Searching among crystals of three elements for a prescribed minimum direct gap

Which of 11 crystals of three elements attains a minimum direct gap of 2.414 eV, within a tolerance of 0.080 eV? Candidates are calculated in turn, at the HSE03 level in VASP. The calculations start from structures that had been relaxed with PBEsol. The table below gives the mean atomic mass of each candidate, which is known in advance.

| candidate | structure | mean atomic mass (u) |
|---|---|---|
| GaIn3N4 | Pm | 59 |
| Sc2GaN3 | P6_3/mmc | 34 |
| Y2SeO2 | P-3m1 | 58 |
| GaAlAs2 | P3m1 | 62 |
| CaMg2Bi2 | P-3m1 | 101 |
| AlIn2Sb3 | Cc | 104 |
| Ga2InSb3 | I-4m2 | 103 |
| Cd2SeS | P3m1 | 84 |
| Ti3SiO8 | P2/m | 25 |
| ScAlN2 | C2/m | 25 |
| LiAlS2 | P3m1 | 25 |

In earlier results for crystals of three elements, the mean atomic masses and minimum direct gaps have mostly moved in opposite directions, a higher mean atomic mass usually meaning a smaller minimum direct gap. The selection follows this pattern. First in line is Ga2InSb3, with a calculated minimum direct gap of 0.446 eV. The next candidate, Sc2GaN3, has a lower mean atomic mass, namely 34 u, since the last result was too low. Its value is 2.406 eV. The result agrees with the target of 2.414 eV to within the tolerance, so this crystal is the one required.